### The mean nearest-neighbour distance of Si5Sn3 (Cm) as the strain along [100] under uniaxial stress is varied

At which strain along [100] under uniaxial stress does the mean nearest-neighbour distance of Si5Sn3 (Cm) come to 2.432 Å, within 0.001 Å? We answered this with LDA calculations in VASP. Only -3.6, -2.4, -1.2 and 0 % are available as settings for the runs.

We started at 0 %. This gives 2.457 Å. The current result is too high. Because stretching a crystal usually moves its atoms apart, the search moved to −2.4 %, which gave 2.440 Å. A straight line through the last two runs points to about −3.5 %. The run at −3.6 %, the nearest setting, gives 2.432 Å. The result is close enough to 2.432 Å, so no further runs were needed.